To determine the biaxial strain in the (001) plane at which NaLiNi2O4 (C2/m) attains a volume per atom of 9.74 Å³, within 0.03 Å³, a series of PET-OMat-S calculations was carried out in UPET. Only the settings -2, -1, 0, +1 and +2 % can be examined, as the runs are restricted to these values.

At 0 %, the initial run yields 9.48 Å³.
It is known that stretching a crystal usually gives it more volume. As the result so far was too low, the search continued with +2 %, yielding 9.75 Å³.
This is close enough to the target of 9.74 Å³, and the search ended after two runs.